Dependence of the volume per atom of Na2S (antifluorite) on the pressure and search for a target value

Calculations with PBE, performed in CP2K, are used to find the pressure that brings the volume per atom of Na2S (antifluorite) to 20.24 Å³ within 0.20 Å³. The set of settings for which runs are possible is limited to 0, 1.5, 3 and 6 GPa.

The search is started at 0 GPa, which yields 23.72 Å³. Because pressure lowers the volume per atom, and the current value is too high, the search was moved to 3 GPa. There, 21.70 Å³ was obtained. The straight line through the two latest values crosses the target at roughly 5.2 GPa. Accordingly, 6 GPa is chosen as the nearest available setting, and 20.31 Å³ is obtained. The result therefore agrees with the target of 20.24 Å³ within the tolerance, so no further runs were made. In total, three runs were required.